Which of 15 crystals that contain arsenic has a bulk modulus of 66 GPa, within 2 GPa? We calculate the bulk modulus for one candidate at a time with PET-MAD-S 1.6 in UPET 0.3.1.

The table below gives the mean nearest-neighbour distance for each candidate, as obtained in earlier calculations.

| candidate | mean nearest-neighbour distance (Å) |
|---|---|
| Mg3SbAs (Pmm2) | 2.72 |
| Ba2Li2AsP (Pmm2) | 2.84 |
| Al3Ga3AsP5 (P3m1) | 2.38 |
| AlIn3Sb3As (R3m) | 2.64 |
| BeGeAs2 (R3m) | 2.31 |
| K4AsF (R-3m) | 2.87 |
| Cu2AuAsTe4 (P-42m) | 2.60 |
| GaIn2SbAs2 (P3m1) | 2.59 |
| In4Sb2AsP (P3m1) | 2.68 |
| La2Be3As4 (P-6m2) | 2.38 |
| Ca6As3P (R-3m) | 2.92 |
| Al5InAs6 (Pm) | 2.47 |
| GaIn2As3 (Imm2) | 2.52 |
| Al4Ga2AsN5 (Cm) | 1.95 |
| Al3Ga3AsP5 (Pmm2) | 2.37 |

To choose the next candidate, we rely on a trend seen in earlier results for crystals that contain arsenic: a larger mean nearest-neighbour distance mostly comes with a lower bulk modulus.

For the first candidate, In4Sb2AsP, the calculation gives 50 GPa. Since this falls short, the next candidate should have a smaller mean nearest-neighbour distance. We take GaIn2SbAs2, with 2.59 Å, and get 52 GPa. A straight line through the last two results puts the target at a mean nearest-neighbour distance of about 1.96 Å. Of the candidates left, Al4Ga2AsN5 comes nearest (1.95 Å), and it gives 167 GPa. The straight line through the last two results meets the target at a mean nearest-neighbour distance of about 2.51 Å, so GaIn2As3, with 2.52 Å, comes next. It gives 57 GPa. Drawing a straight line through the last two points, we expect the target at a mean nearest-neighbour distance of roughly 2.47 Å. Al5InAs6, with 2.47 Å, is nearest among those left. Its result is 65 GPa. This crystal meets the target of 66 GPa within the tolerance, which ends the search after five runs.